## Maximum zone-centre phonon frequency without LO shift of B2PN (P3m1) as a function of strain along [0001] under uniaxial stress

At which strain along [0001] under uniaxial stress does the maximum zone-centre phonon frequency without LO shift of B2PN (P3m1) reach 909.7 cm⁻¹, to within 3.0 cm⁻¹? Calculations with PBEsol in the unnamed code answer this. Calculations are limited to 0, +1, +2 and +3 %.

First run at 0 %: the result is 960.6 cm⁻¹.

The first run used the setting at one end of the range, and its value was too high. Only settings on one side remain, so +2 % is next. It gives 909.4 cm⁻¹.

That is within the tolerance, so the search ends here.

An interpolation between the runs gives about +1.99 % for exactly 909.7 cm⁻¹.